The effective hole mass of crystals that contain aluminium: looking for a target value

Out of 10 crystals that contain aluminium, I looked for one with an effective hole mass of 0.51 mₑ, within 0.05 mₑ. Each candidate was calculated in turn using PBE in CP2K.

The table below lists the minimum direct gap of each candidate, taken from earlier calculations.

```
candidate	structure	minimum direct gap (eV)
AlGaCu2Se4	P-3m1	0.7
La2ScAlO6	P-6m2	3.3
AlGa2InS6	R3	0.9
YAlInN3	Imm2	1.2
AlCuSeS	Cc	1.1
YAlGa4N6	Cm	2.1
Al4GaAs5	Imm2	1.4
LuYAl2O6	R3	5.3
LuAlBi2O6	R3	2.9
Al2SnPbO6	Imm2	1.5
```

The choice of candidates was guided by earlier results for crystals that contain aluminium, in which a larger minimum direct gap is mostly accompanied by a larger effective hole mass.

First, Al2SnPbO6 was calculated, and the result is 1.62 mₑ. Since the result is too high, I moved to AlGaCu2Se4, whose minimum direct gap is smaller at 0.7 eV, and this gives 0.56 mₑ. This is within the tolerance, so this crystal is the one that was being looked for.